### Finding the strain along [1-100] under uniaxial stress at which AlN (wurtzite) reaches a target mean nearest-neighbour distance

Which strain along [1-100] under uniaxial stress gives AlN (wurtzite) a mean nearest-neighbour distance of 1.8888 Å, within 0.0007 Å? Runs with r2SCAN in VASP are carried out until this is settled. Calculations can be carried out only at the following settings: -1.2, 0, +1.2 and +2.4 %.

We begin at +2.4 % and obtain 1.8940 Å. Because the current value is too high and stretching a crystal usually moves its atoms apart, the setting is moved accordingly. The run at 0 % gives 1.8869 Å.

From the last two runs, a linear estimate gives about +0.6 %. The next run is made at +1.2 %, the setting closest to it, with the result 1.8904 Å. Although the target of 1.8888 Å lies between the results for 0 % and +1.2 %, which are adjacent among the available settings, neither is close enough. Setting +1.2 % comes closest, with 1.8904 Å. Interpolating linearly, the target would be reached at about +0.7 %.